Selecting among point defects in crystals that contain antimony by their defect formation energy

Our target is a defect formation energy of 1.996 eV, within 0.100 eV, among 16 point defects in crystals that contain antimony. Candidates are calculated one at a time with MACE-MPA-0 in MACE. Earlier calculations give the maximum shift of a host atom for every candidate, as summarised in the following table.

| candidate | crystal structure | defect | max. shift of a host atom (Å) |
|---|---|---|---|
| GaSb3Te2Se4 | – | Sb vacancy (site 1 of 3), sheet, cell of 19 atoms | 0.3 |
| BiSbTeSe2 | – | Se vacancy (next to 2 Bi and 1 Sb), sheet, cell of 19 atoms | 0.2 |
| BiSb3Te6 | – | Sb-on-Te antisite (site 3 of 6), sheet, cell of 20 atoms | 0.1 |
| TaFeSb | I-4m2 | Sb vacancy, −0.5% biaxial strain in the (001) plane, cell of 23 atoms | 0.1 |
| Cu4SbAs | P4mm | Cu-on-As antisite, cell of 24 atoms | 0.1 |
| Cs3Sb2Br9 | P-3m1 | Cs vacancy (site 2 of 2), cell of 27 atoms | 0.2 |
| AlGaIn2Sb4 | Pm | Sb interstitial, cell of 33 atoms | 2.0 |
| GeSb2Te4 | R-3m | Sb vacancy, cell of 27 atoms | 0.1 |
| GeSb2Te3Se | – | Te vacancy (next to 3 Ge and 3 Sb), sheet, cell of 27 atoms | 0.6 |
| CaMn2Sb2 | P-3m1 | Sb vacancy, −2.4% biaxial strain in the (0001) plane, cell of 29 atoms | 0.8 |
| LaCeSb2Te2 | P4mm | La-on-Ce antisite, cell of 24 atoms | 0.1 |
| Al3In3SbAs5 | Cm | Sb-on-In antisite (site 2 of 3), cell of 36 atoms | 0.1 |
| GaIn3Sb2As2 | R3m | As-on-In antisite (next to 3 As and 1 Sb), cell of 32 atoms | 0.1 |
| Li6SbAs | R-3m | As vacancy, cell of 31 atoms | 0.2 |
| GaIn2Sb3 | P3m1 | In vacancy (site 1 of 2), cell of 23 atoms | 0.4 |
| Al4GaSb5 | Imm2 | Sb-on-Al antisite (site 1 of 2), cell of 30 atoms | 0.2 |

For point defects in crystals that contain antimony, earlier results indicate that the defect formation energy is mostly higher where the maximum shift of a host atom is larger. We rely on this when choosing candidates.

Calculating the Sb-on-Al antisite in Al4GaSb5 first, we find a defect formation energy of 1.136 eV. The result falls short of the target, which points to a larger maximum shift of a host atom. We therefore take the Te vacancy in GeSb2Te3Se (0.6 Å) and obtain 1.321 eV. This is too low, so we turn to a crystal with a larger maximum shift of a host atom: the Sb vacancy in CaMn2Sb2, whose maximum shift of a host atom is 0.8 Å. It gives 2.054 eV. This is close enough to 1.996 eV to satisfy the tolerance, and we take this crystal as the result.